Which of these 13 crystals of space group I-4 has a band gap of 2.9 eV, within 0.2 eV? The band gap is calculated for one candidate at a time with SCAN in VASP 6.6.1. The crystal structures were relaxed beforehand with PBEsol. Already known for all candidates is the mean atomic mass, listed below.

```
candidate   mean atomic mass (u)
Mg2SiSnP4                     40
CsZnPS4                       51
YTlGe2N4                      62
ZrHf2SiO8                     50
CaCu2SnSe4                    75
Si5GeN8                       23
Al2HgTe4                     109
SrCaTiPbO6                    48
TlGe2SbN4                     66
RbLaAu4O8                     81
Y2WSiO8                       43
SrCaSnPbO6                    55
Ga2CdS4                       54
```

For crystals of space group I-4, the mean atomic mass and the band gap have mostly moved in opposite directions in earlier results. So we pick candidates with that in mind.

We start with Al2HgTe4 and get 1.3 eV. The value falls short, so we pick RbLaAu4O8, with a lower mean atomic mass of 81 u. Its result is 2.0 eV. The linear estimate is a mean atomic mass of about 45 u. Y2WSiO8, whose mean atomic mass is 43 u, comes nearest and gives 3.2 eV. By a linear estimate, the target needs a mean atomic mass of about 53 u. Among the remaining crystals, Ga2CdS4 is closest at 54 u. Its result is 2.7 eV. This is the crystal we were looking for, so the search stops here.